## Finding the share of Se replaced by S that gives Ga2TeSe2 (I4_1md) the right formation energy

At what share of Se replaced by S does Ga2TeSe2 (I4_1md) arrive at a formation energy of -0.4932 eV/atom, give or take 0.0050 eV/atom? The search below answers this with PBEsol calculations in VASP. Runs are available at 0, 25, 50, 75 and 100 % and at no other settings.

At 100 %, the opening run comes out at -0.5664 eV/atom. Since the opening run was already at an extreme setting and fell short, the search could only move in one direction from there. It turned next to 75 %, which yields -0.5421 eV/atom. Fitting a straight line to the last two points puts the target near 25 %. At 25 %, the nearest setting available, the result is -0.4942 eV/atom. That is within the tolerance, so the search ends there, after three runs.